The target was a formation energy of -3.31 eV/atom, within 0.10 eV/atom, among 11 crystals of space group Cmmm. Calculations used LDA in VASP, one candidate at a time. Values of mean nearest-neighbour distance for all candidates were available from earlier calculations and are tabulated below.

\begin{tabular}{lr}
\hline
candidate & mean nearest-neighbour distance (Å) \\
\hline
HfV2W3 & 2.5905 \\
Ti2SiGe & 2.5802 \\
Y3InN4 & 2.3644 \\
TaNbW2O8 & 1.9863 \\
SiTeO4 & 1.8534 \\
GeTeO4 & 1.9436 \\
SnTeO4 & 2.0813 \\
ZrHfCo4Ge4 & 2.3901 \\
In3Ni2Au & 2.6208 \\
ZrSiO4 & 1.8410 \\
TaNbW2Se8 & 2.4840 \\
\hline
\end{tabular}

The choice of candidates followed a trend seen in earlier results for crystals of space group Cmmm: where the mean nearest-neighbour distance was larger, the formation energy was mostly higher as well. The first calculation, for TaNbW2Se8, returned -0.41 eV/atom. Since the value exceeded the target, ZrSiO4 was chosen for its smaller mean nearest-neighbour distance of 1.8410 Å. Its result was -3.29 eV/atom. The match was found here, after two runs.